In this section I look for the share of N replaced by Sb that brings the mean nearest-neighbour distance of AlN (wurtzite) to 1.9814 Å, within 0.0300 Å, with calculations done in VASP at the r2SCAN level. Only the settings 0, 25, 75 and 100 % were available for the runs.

Starting at 0 %, the calculation returns 1.8869 Å. A value below the target was obtained in the first run, which used a setting at one end of the range. The search is therefore continued on the one remaining side, with 75 %. The result is 2.2853 Å. Drawing a straight line through the last two results, the target would be reached at about 18 %. The closest setting available is 25 %, and it gives 1.9689 Å. This is close enough to the target of 1.9814 Å, so the search ended after three runs.